# Search over biaxial strain in the (001) plane for a prescribed mean nearest-neighbour distance of Ge2Sn4Te3Se3 (P2/m)

This section describes a search for the biaxial strain in the (001) plane that brings the mean nearest-neighbour distance of Ge2Sn4Te3Se3 (P2/m) to 2.9637 Å, within 0.0010 Å. All runs use r2SCAN in VASP. Calculations are available only at the following settings: -1, -0.5, 0, +0.5 and +1 %.

Starting at 0 %, the value obtained is 2.9764 Å. With the value too high, the relation that stretching a crystal usually moves its atoms apart determines the side on which to continue. The run at −1 % returns 2.9631 Å. This is sufficiently close to 2.9637 Å, and the search concludes at this point.